**Reaching a chosen uniaxial stress in CuBSe2 (I-42d) by adjusting strain along [110] under uniaxial stress**

The question here concerns CuBSe2 (I-42d): what strain along [110] under uniaxial stress brings its uniaxial stress to -4.9 GPa, give or take 0.4 GPa? Calculations with r2SCAN, carried out in the unnamed code, provide the answer. The settings available for the runs are limited to -3, -1.5, +1.5 and +3 %.

The search opens with a run at +3 %, and the result is 3.8 GPa. The result up to this point is too high. It is known that more stretching needs more tensile stress, so the setting has to be shifted accordingly, and with -1.5 % the calculation gives -2.3 GPa. If the last two results are joined by a straight line, the target falls at about -3.4 %. The closest setting on offer is -3 %, which gives -4.7 GPa. This lies within the tolerance of the target, so the search ends here.